The question is which of 14 crystals that contain silver has a formation energy of -1.4409 eV/atom within 0.0800 eV/atom. To answer it, we calculate the formation energy with PBEsol in Quantum ESPRESSO, taking the candidates one by one.

We already know the mean atomic mass of all the candidates, and it is given in the following table.

| candidate | mean atomic mass (u) |
|---|---|
| BeAg2GeS4 (I-4) | 53.2 |
| MgAg2SiSe4 (I-4) | 73.0 |
| LiAgF2 (I-42d) | 38.2 |
| Li7AgO4 (Cm) | 18.4 |
| CoAg (Cmmm) | 83.4 |
| CuAg2 (I4/mcm) | 93.1 |
| LiMn2AgO4 (Pmm2) | 36.1 |
| GaAgRe2 (P4/mmm) | 137.5 |
| Zn4Ni3Ag (Cmmm) | 68.2 |
| Ca2CoAg (P4/mmm) | 61.7 |
| AgW4 (I4/mmm) | 168.6 |
| RbAgS (P4/nmm) | 75.1 |
| Ti4CuAg (P4/mmm) | 60.5 |
| ZnGaAgPt (F-43m) | 109.5 |

For crystals that contain silver, earlier results suggest that the mean atomic mass and the formation energy tend to rise together: a higher mean atomic mass mostly comes with a higher formation energy. This helps us choose among the candidates.

Beginning with Li7AgO4, we find a formation energy of -1.5691 eV/atom. As the last result is too low, we pick LiMn2AgO4, whose mean atomic mass of 36.1 u is higher, and find -1.3858 eV/atom. This crystal thus meets the target of -1.4409 eV/atom within the tolerance, and the search is complete after two runs.